This section asks which strain along [001] under uniaxial stress gives Ga6Sb3As2P (Pm) a transverse strain of -0.33 %, within 0.03 %. Each run is a PBE calculation in VASP. We can run calculations at -1.5, -0.75, +0.75 and +1.5 %, and at no other settings.

At -0.75 %, the starting point, the result is 0.17 %. It is well established that a crystal that is stretched in one direction usually shrinks across it. With the current value too high, the sensible next choice is +1.5 %, and it yields -0.33 %. This run meets the target. At +1.5 % we obtain -0.33 %, and the search ends after two runs.